**Setting biaxial strain in the (001) plane to reach a chosen volume per atom in CuRh2Se4 (spinel)**

The volume per atom of CuRh2Se4 (spinel) is to be brought to 19.82 Å³, within 0.03 Å³, by adjusting the biaxial strain in the (001) plane. All runs use r2SCAN in GPAW 26.7.0. Calculations are available only at the following settings: -1.6, -0.8, 0, +0.8 and +1.6 %.

The search begins at -1.6 %, which gives 19.36 Å³.
At this stage the result is too low. It is known that stretching a crystal usually gives it more volume. The search therefore moves to -0.8 %, where the value is 19.51 Å³.
A linear estimate from the last two results places the target near +0.85 %. At +0.8 %, the closest setting available, the value is 19.81 Å³.
The value is sufficiently close to the target of 19.82 Å³, and the search is complete after three runs.